### Identifying one of the crystals that contain cadmium with a specified formation energy

Among 9 crystals that contain cadmium, a crystal with a formation energy of -0.597 eV/atom is sought, within a tolerance of 0.040 eV/atom. Each candidate is calculated in turn, with r2SCAN in the unnamed plane-wave code.

Earlier calculations provide the mean nearest-neighbour distance for every candidate, as given in the following table.

```
candidate	mean nearest-neighbour distance (Å)
Al2CdTe4 (P-42m)	2.6769
ZnCdSeS (R3m)	2.4572
Zn3CdO4 (P-4m2)	2.0026
AlInCd2O5 (P6_3/mmc)	2.0419
MgCdSi2As4 (I-4)	2.4295
ZnCd5Te4Se2 (P3m1)	2.7130
Al4CdAs4S (R3m)	2.4331
ZnCdO2 (R3m)	2.0152
TaZnCdN3 (C2/m)	2.1203
```

For crystals that contain cadmium, previous results indicate that the formation energy is mostly higher when the mean nearest-neighbour distance is larger. This is used to order the candidates.

The first calculation, for AlInCd2O5, yielded -1.889 eV/atom. The value lies below the target. The next calculation was for ZnCd5Te4Se2, which has a larger mean nearest-neighbour distance (2.7130 Å), and the result was -0.610 eV/atom. This identifies the crystal in question, and no further candidates were examined.